### A wanted Fermi velocity for HfRh3 (Cu3Au type) by adjusting the pressure

The question is which pressure gives HfRh3 (Cu3Au type) a Fermi velocity of 4.221 ×10⁵ m/s, with a tolerance of 0.010 ×10⁵ m/s. PBE calculations in CP2K settle it. Only the settings 0, 4, 8 and 12 GPa are available for calculation, and no values in between can be run.

A first run at 8 GPa yields 4.411 ×10⁵ m/s.
Since the result is too high and a single run says nothing about direction, 0 GPa is tried next. The result is 4.215 ×10⁵ m/s.
This is within the tolerance. The search is complete after two runs.